To find which of 10 crystals of space group C2/m reaches a formation energy of -1.22 eV/atom to within 0.08 eV/atom, candidates were calculated in turn using PBEsol as implemented in VASP. For each candidate, the mean nearest-neighbour distance had already been calculated. These values are as follows.

| candidate | mean nearest-neighbour distance (Å) |
|---|---|
| ZnGe2O3 | 2.00 |
| Co2Rh3Ru | 2.57 |
| Ti3Al4 | 2.70 |
| Mg3ZnF8 | 1.99 |
| Al2AgAuO4 | 1.96 |
| Al5Cu3Ag2 | 2.49 |
| BaYbMg4Bi4 | 3.00 |
| YSc3In2N6 | 2.26 |
| Co2PdPtO4 | 1.91 |
| ZrHfW2C4 | 2.21 |

In earlier results for crystals of space group C2/m, the mean nearest-neighbour distance and the formation energy mostly rise together, and this relation guided which candidate came next. The search begins with Al2AgAuO4, which gives -2.03 eV/atom. As the value is below the target, YSc3In2N6 is chosen next for its larger mean nearest-neighbour distance of 2.26 Å, and it gives -1.24 eV/atom. This crystal is therefore the one that was sought, and the search ended there.